Setting the mean nearest-neighbour distance of FeCo3Ni3Pt (P4mm) through the strain along [001] under uniaxial stress

The goal is a mean nearest-neighbour distance of 2.4948 Å for FeCo3Ni3Pt (P4mm), within 0.0009 Å. We look for the strain along [001] under uniaxial stress that gives it. The runs use EAM in LAMMPS. There are runs at -1, 0, +1 and +2 %. Those are the only settings we can use.

The search begins at 0 %, which gives 2.4928 Å.

Right now we are too low. From physics, stretching a crystal usually moves its atoms apart. So the next run should use +1 %. That run gives 2.4974 Å.

We have bracketed 2.4948 Å between 0 % and +1 %. There is no setting between these two. Neither result is close enough. The best we have is 0 %, at 2.4928 Å. Interpolating linearly, the target would sit at about +0.4 %.